Finding the biaxial strain in the (0001) plane that gives Si6GeSn (R3m) a target volume per atom

For Si6GeSn (R3m), we look for the biaxial strain in the (0001) plane giving a volume per atom of 23.332 Å³, accepting results within 0.070 Å³. The calculations use PBE in VASP. No intermediate settings are available, as runs are limited to 0, +1.2, +2.4 and +3.6 %.

At 0 %, the initial run yields 22.459 Å³. Because stretching a crystal usually gives it more volume and the current value is too low, the workflow selects +2.4 % as the next setting. It returns 23.318 Å³. The result is close enough to 23.332 Å³, and the search stops here after two runs.